Which of 10 crystals that contain aluminium has a minimum direct gap of 0.6 eV, within 0.1 eV, is examined here with HSE06 in VASP, the minimum direct gap being calculated for one candidate at a time. The calculations were carried out on structures that had already been relaxed with PBE.

The table below lists the known mean atomic mass of each candidate.

```json
[
  {"candidate": "Al5AsP4", "structure": "R3m", "mean atomic mass (u)": 33},
  {"candidate": "VAlAg4O6", "structure": "F222", "mean atomic mass (u)": 50},
  {"candidate": "Al3Ga2As5", "structure": "I-4m2", "mean atomic mass (u)": 60},
  {"candidate": "ScAlO3", "structure": "R3m", "mean atomic mass (u)": 24},
  {"candidate": "AlGaIn2N4", "structure": "Cm", "mean atomic mass (u)": 48},
  {"candidate": "ScAlN2", "structure": "P4/mmm", "mean atomic mass (u)": 25},
  {"candidate": "AlCuTe2", "structure": "I-42d", "mean atomic mass (u)": 86},
  {"candidate": "ScAlN2", "structure": "Pna2_1", "mean atomic mass (u)": 25},
  {"candidate": "Al2AsP", "structure": "Cm", "mean atomic mass (u)": 40},
  {"candidate": "AlGa4Sb5", "structure": "R3m", "mean atomic mass (u)": 91}
]
```

For crystals that contain aluminium, it is known from earlier results that the minimum direct gap is mostly smaller where the mean atomic mass is higher. This relation served as a guide in the search. Calculation of ScAlN2 (P4/mmm) as the first candidate yields 1.9 eV. To lower the result, a crystal with a higher mean atomic mass is selected: AlGaIn2N4 (48 u). Its calculation yields 1.8 eV. This result is too high, so a crystal with a higher mean atomic mass is taken next: Al3Ga2As5, with a mean atomic mass of 60 u. It gives 1.8 eV. The result lies above the target. Accordingly, AlCuTe2, whose mean atomic mass of 86 u is higher, is calculated next and gives 1.9 eV. The result for AlCuTe2 moved away from the target, contrary to the rule of thumb, so the mean atomic mass alone does not decide the outcome. The search is nevertheless continued. To lower the result, a crystal with a higher mean atomic mass is selected: AlGa4Sb5 (91 u). Its calculation yields 0.6 eV. The target of 0.6 eV is reached within the tolerance, and the search was completed after five runs with this crystal.